This entry tracks a search for the pressure that brings the density of Pd2Si (P6_3/mmc) to 9.978 g/cm³, within 0.010 g/cm³, using AM05 calculations in VASP. Calculations are available only at the following settings: 0, 1.5, 3, 4.5 and 6 GPa.

Starting from 3 GPa, the first result is 9.841 g/cm³.

The value so far is too low. Since pressure raises the density, the next setting to try is 4.5 GPa, which gives 9.909 g/cm³.

A straight-line estimate through the last two runs lands at about 6.0 GPa. Since 6 GPa is the nearest available setting, that was run next, giving 9.974 g/cm³.

This is within the tolerance of the target, so the search stops here after three runs.

The table below lists every run described above, in the order in which they were made.

| pressure (GPa) | density (g/cm³) |
|---|---|
| 3 | 9.841 |
| 4.5 | 9.909 |
| 6 | 9.974 |